At which biaxial strain in the (0001) plane does the mean nearest-neighbour distance of MgCdTeS (P3m1) reach 2.5558 Å, to within 0.0010 Å? Calculations with PET-OMAD-S in UPET are used to find out. Calculations can be run only at the following settings: 0, +1, +2 and +3 %.

The search starts at 0 %. The result there is 2.5487 Å. So far the result is too low. Given that stretching a crystal usually moves its atoms apart, the setting on the side indicated is +1 %, and it yields 2.5552 Å. This is within the tolerance of the target, and the search is complete.